Calculations with PBEsol in ABINIT 10.8.3 are used to find out at which share of In replaced by Sc the formation energy of GaIn3O6 (R3) equals -3.1958 eV/atom, within 0.0800 eV/atom. Only the following settings are available for runs: 0, 33.3, 66.7 and 100 %.

A first calculation at 0 % yields -1.6673 eV/atom. The result at the extreme setting exceeds the target, which leaves settings on a single side. Of these, 66.7 % is the next to run, and it returns -2.6557 eV/atom. We moved in the right direction, but not far enough. The next run, at 100 %, gives -3.1712 eV/atom. We have reached the target of -3.1958 eV/atom within the tolerance, which ends the search.

The following table gathers each run mentioned above, arranged in the order in which it was made.

```
share replaced (%)  formation energy (eV/atom)
0                                      -1.6673
66.7                                   -2.6557
100                                    -3.1712
```